The task: find the biaxial strain in the (111) plane at which BaSnO3 (cubic perovskite) has a density of 6.62 g/cm³, to within 0.02 g/cm³. We compute with PBE in Quantum ESPRESSO. Only -1.5, 0, +1.5 and +3 % are available as settings for the runs.

We begin with 0 %. The result is 6.91 g/cm³. The current result is too high. We use the fact that stretching a crystal usually lowers its density and choose +3 % as the next setting. This run gives 6.61 g/cm³. That is close enough to the target 6.62 g/cm³, and the search ends. It takes two runs in total.